### Matching a target band gap within crystals of three elements

Among 13 crystals of three elements, I want one whose band gap is 4.6 eV, within 0.1 eV. I run G0W0@r2SCAN in VASP 6.6.1, one candidate after another. All structures had been relaxed with PBEsol first.

The table gives the known mean atomic mass of every candidate.

\begin{tabular}{lr}
\hline
candidate & mean atomic mass (u) \\
\hline
Ca2MgS3 (Immm) & 33 \\
SiC2N4 (Pn-3m) & 15 \\
NaLi3O4 (C2/m) & 13 \\
Cs2PtCl6 (Fm-3m) & 75 \\
ZrW2O8 (C2/m) & 53 \\
NaHS (Pmc2\_1) & 19 \\
LiPbBr3 (cubic perovskite) & 91 \\
NaLiO2 (Cmcm) & 15 \\
ScBN2 (P3m1) & 21 \\
AgHS (Pmc2\_1) & 47 \\
HfSi5N8 (I-4) & 31 \\
CsPbBr3 (cubic perovskite) & 116 \\
KHS (Pmc2\_1) & 24 \\
\hline
\end{tabular}

I rely on a trend seen in earlier results for crystals of three elements: a higher mean atomic mass usually means a smaller band gap.

I begin with LiPbBr3 and get a band gap of 2.8 eV. That is below the target. Next is AgHS, with a lower mean atomic mass of 47 u. Result: 2.2 eV. The rule of thumb fails for AgHS: its result moved away from the target. The mean atomic mass alone is not enough. I continue. Since the result is too low, a candidate with a lower mean atomic mass is chosen. NaLi3O4 has a mean atomic mass of 13 u and gives 5.6 eV. A linear estimate gives a mean atomic mass of about 23 u. Among the remaining candidates, KHS is closest with 24 u. It gives 5.8 eV. KHS went the wrong way, contrary to the rule of thumb. The mean atomic mass does not decide everything. The search goes on. To bring the value down toward the target, we move to a higher mean atomic mass with Ca2MgS3, whose mean atomic mass is 33 u. Its result is 4.6 eV. This crystal fits, which ends the search.